## Target density of SrLaGaO4 (I4mm) and the corresponding strain along [110] under uniaxial stress

The question is at which strain along [110] under uniaxial stress the density of SrLaGaO4 (I4mm) comes to 6.452 g/cm³, within 0.006 g/cm³. It was answered by calculations with PBEsol using VASP. The settings available for the runs are limited to -1, 0, +1 and +2 %.

The calculation at 0 %, the first of the series, gave 6.493 g/cm³.

Because stretching a crystal usually lowers its density, a value that is too high indicates on which side the next setting should lie. Accordingly, +1 % was tried, with a result of 6.463 g/cm³.

The last step went in the right direction but not far enough, so the next run was made further on, at +2 %. It gave 6.433 g/cm³.

No setting was found to meet the target. Results for +1 % and +2 %, which are adjacent among the available settings, enclose 6.452 g/cm³, yet both lie outside the tolerance. Linear interpolation places the target near +1.4 %. The closest result, 6.463 g/cm³, was obtained for +1 %.